We search for the thickness of a film with (010) faces that brings the electron affinity of MgZn2CdS4 (Cm) to 3.27 eV, within 0.01 eV, using HSE06 calculations in VASP. The calculations use structures relaxed with r2SCAN. Runs can be made at 3.9, 5.9, 7.8 and 9.8 Å and at no other settings.

Starting at 3.9 Å, the result is 2.96 eV.

With the value of the first run too low at the extreme setting, the search can proceed in one direction only. It continues with 7.8 Å, giving 3.27 eV. With the target of 3.27 eV met within tolerance, no further run is needed. The search took two runs.